# Finding the strain along [100] under uniaxial stress that gives CoNi2Pd (C2/m) a chosen mean nearest-neighbour distance

The task is to find the strain along [100] under uniaxial stress that brings the mean nearest-neighbour distance of CoNi2Pd (C2/m) to 2.4698 Å, within 0.0006 Å. Each run is a PBEsol calculation in the unnamed plane-wave code. Runs are available only at -1, 0, +1 and +2 %.

The starting point is 0 %. There the value is 2.4769 Å. So far the value is too high. We know that stretching a crystal usually moves its atoms apart. The search therefore moves to −1 %. The result is 2.4700 Å. The result is close enough to 2.4698 Å. The search is complete after two runs.